For AlGa6SbAs6 (Cm), the biaxial strain in the (001) plane giving a mean nearest-neighbour distance of 2.4889 Å within 0.0010 Å is located with GFN1-xTB calculations in tblite. Only -1.6, -0.8, 0, +0.8 and +1.6 % are supported as settings for new runs.

The calculation at 0 % yields 2.4830 Å. It is known that stretching a crystal usually moves its atoms apart. With the current value too low, +1.6 % was therefore chosen next, and 2.4936 Å was obtained. A linear estimate from the last two runs puts the target near +0.89 %. At +0.8 %, the closest setting available, 2.4889 Å is obtained. The target of 2.4889 Å is thus met within the tolerance, and the search is concluded after three runs.

The table below gives every run described above, in the sequence in which the runs were carried out.

| strain (%) | mean nearest-neighbour distance (Å) |
|---|---|
| 0 | 2.4830 |
| 1.6 | 2.4936 |
| 0.8 | 2.4889 |